**Finding the share of Ga replaced by Al that gives Ga3Sb3As4P2 (Cm) a chosen lattice parameter c**

The task is to find the share of Ga replaced by Al at which Ga3Sb3As4P2 (Cm) has a lattice parameter c of 9.7041 Å, within 0.0020 Å. The calculations are carried out with PBEsol in VASP 6.6.1. The runs are restricted to 0, 33.3, 66.7 and 100 %, and no other settings can be used.

The first run, at 100 %, gives 9.7316 Å.

At the extreme setting the value is too high. With no setting further out to try, the search has to continue on the opposite side, and 33.3 % is the next candidate. Its result is 9.7053 Å. This result is close enough to the target, so no further runs are needed.